### Search among crystals that contain indium for a target band gap

Of 11 crystals that contain indium, one was sought with a band gap of 4.259 eV, within 0.100 eV. The band gap was calculated candidate by candidate, using PBE0 in VASP. The calculations started from structures already relaxed with PBEsol.

The table gives the known mean atomic mass of every candidate.

| candidate | mean atomic mass (u) |
|---|---|
| GaInB2N4 (Cm) | 32.77 |
| Sc2AlInN4 (P3m1) | 35.97 |
| In3SbAsP (P3m1) | 95.35 |
| In2CS (P3m1) | 68.43 |
| YGa2InO6 (P-3m1) | 43.92 |
| AlInSbAs (Pmm2) | 84.62 |
| AlIn4Sb5 (R3m) | 109.51 |
| YSc2InN4 (C2/m) | 43.71 |
| Sc2GaInO6 (P-6m2) | 37.04 |
| YSc4In2N7 (Cm) | 42.60 |
| GaInO3 (R3c) | 46.51 |

Among crystals that contain indium, a higher mean atomic mass had mostly gone with a smaller band gap in earlier results. The search was steered by this.

1. Run 1 was on AlInSbAs. The band gap came to 1.582 eV.
2. Too low, so a crystal with a lower mean atomic mass was taken next: Sc2GaInO6 (mean atomic mass 37.04 u). It gave 4.710 eV.
3. A linear estimate gave a mean atomic mass of about 43.90 u for the target. Among the remaining crystals, YGa2InO6 (43.92 u) came nearest. It gave 4.288 eV.

The value fell within the tolerance, so the search ended with this crystal.